# Target maximum zone-centre phonon frequency without LO shift within crystals that contain antimony

The target is a maximum zone-centre phonon frequency without LO shift of 100.9 cm⁻¹, within 20.0 cm⁻¹. The candidates are 14 crystals that contain antimony. One candidate at a time is calculated with SevenNet-0 in SevenNet.

The table gives the known mean atomic mass for every candidate.

```
candidate,mean atomic mass (u)
MnPtSb (half-Heusler),123.93
AlGaSbN (P-6m2),58.12
BiSb (R3m),165.37
GaBSb2 (R3m),81.01
VMnSb2 (P-3m1),87.35
Ni2BiSb (P-6m2),112.03
Al3BSb2As2 (Pmm2),60.64
CrPdSb2 (P-3m1),100.48
Li2TaSbO6 (R3),41.26
LiLaSb2 (P4/nmm),97.34
In2SbP (P4/mmm),95.59
Ge2Sb2Te3S2 (Cm),92.86
BaZrNi2Sb2 (R3m),98.24
Al3InSb2P2 (R3m),62.65
```

This search draws on earlier results for crystals that contain antimony. In those, the maximum zone-centre phonon frequency without LO shift was mostly lower when the mean atomic mass was higher. The next candidate is chosen accordingly. The first candidate is AlGaSbN. Its maximum zone-centre phonon frequency without LO shift comes out as 302.8 cm⁻¹. The target is lower. Hence Ge2Sb2Te3S2 is tried, whose mean atomic mass is higher at 92.86 u. Its value is 257.0 cm⁻¹. The value is too high. The search moves to a higher mean atomic mass. For Ni2BiSb, with 112.03 u, the result is 203.4 cm⁻¹. This is above the target. The next candidate should have a higher mean atomic mass. The choice is MnPtSb (123.93 u), which gives 168.2 cm⁻¹. The value is too high. The search moves to a higher mean atomic mass. For BiSb, with 165.37 u, the result is 96.2 cm⁻¹. This result meets the target of 100.9 cm⁻¹. The search ends with this crystal.